The aim was to find the biaxial strain in the (001) plane at which Sc5GaN6 (C2/m) attained a band gap of 0.318 eV within 0.006 eV. Calculations were performed with PBEsol in SIESTA. Structural relaxation had been performed beforehand with HSE06. Only the settings 0, +1, +2 and +3 % were available for the calculations.

We started at +3 % and obtained 0.233 eV. An extreme setting was used first, and its result was too low. This left settings on one side only. Of these, +1 % was calculated next, with a result of 0.318 eV. The result was accordingly accepted as matching the target of 0.318 eV, and the search was stopped.